Calculations with PET-OMat-S+D3(BJ) in UPET 0.3.1 determine the longitudinal speed of sound of 8 crystals of two elements, one at a time, until one comes to 4.43 km/s, within 0.30 km/s.

The following values of mean nearest-neighbour distance come from earlier calculations on the candidates.

| candidate | structure | mean nearest-neighbour distance (Å) |
|---|---|---|
| GaP | R-3m | 2.29 |
| BP | R-3m | 1.85 |
| InP | R-3m | 2.39 |
| InAs | wurtzite | 2.65 |
| K2Se | antifluorite | 3.30 |
| AlN | wurtzite | 1.89 |
| AlP | R-3m | 2.29 |
| GaAs | Pa-3 | 2.44 |

For crystals of two elements, earlier results link the mean nearest-neighbour distance to the longitudinal speed of sound: where the mean nearest-neighbour distance is larger, the longitudinal speed of sound is mostly lower. The choice of candidates follows this. For K2Se, the first candidate, the longitudinal speed of sound comes out as 3.49 km/s. With the value too low, the next candidate is InAs, with a smaller mean nearest-neighbour distance (2.65 Å). It yields 3.94 km/s. By a straight line through the two latest results, the target lies near a mean nearest-neighbour distance of 1.94 Å. The nearest remaining candidate is AlN, with 1.89 Å, which gives 10.50 km/s. A straight line through the last two points suggests a mean nearest-neighbour distance of about 2.59 Å, so GaAs, with 2.44 Å, is next. It gives 4.51 km/s. The search ends with this crystal, which meets the target of 4.43 km/s after four runs.